At which biaxial strain in the (100) plane does the strain normal to the plane of ThSbTe (P4/nmm) reach -1.3 %, within 0.2 %? This is answered here by calculations with PBEsol in VASP. For reference, the available settings are -2, -1, +1 and +2 %, and no others.

The search starts at +2 %, with a result of -2.3 %. The current value is too low. From physics, a crystal that is stretched in a plane usually gets thinner across it, so the search steps to -1 %. This gives 1.2 %. A linear estimate from the last two runs puts the target near +1.1 %. The closest setting that can be used is +1 %, and it gives -1.2 %. With this, the target of -1.3 % is reached within the tolerance, and no further runs are needed.